We have 13 crystals that contain magnesium and want the one whose effective electron mass is 0.31 mₑ, give or take 0.01 mₑ. Each candidate is calculated separately with PBE in CP2K.

The band gap of every candidate is available from previous calculations, listed below.

| candidate | band gap (eV) |
|---|---|
| MgZnSe2 (Cm) | 1.58 |
| MgZn3SeS3 (R3m) | 1.49 |
| YMg2PO6 (Cc) | 3.52 |
| CaMg2Sb2 (P-3m1) | 0.90 |
| CaMgO2 (R-3m) | 4.06 |
| Mg2HfSiO6 (R3) | 4.84 |
| MgZn2Se3 (P3m1) | 1.37 |
| Mg4ZnO5 (Immm) | 2.97 |
| Na2MgC2O6 (R-3) | 4.45 |
| Mg3ZnCdO5 (Cm) | 1.50 |
| Mg2Zn3CdO6 (P3m1) | 0.50 |
| MgCd2SnS4 (Pmm2) | 1.22 |
| MgCd4TeS4 (I-4m2) | 0.56 |

Among crystals that contain magnesium, a larger band gap has mostly gone together with a larger effective electron mass in earlier results, and we can use that to pick candidates.

The calculation for CaMg2Sb2, the first candidate, gives 0.27 mₑ. The result is below the target, so I moved to a crystal with a larger band gap, namely MgZn2Se3 (1.37 eV). That gives 0.12 mₑ. That goes against the rule of thumb: MgZn2Se3 is further from the target, so the band gap alone doesn't decide it. To bring the value up, the next candidate needs a larger band gap. That is Mg4ZnO5, with 2.97 eV, which gives 0.31 mₑ. So this crystal is the one, found after three runs.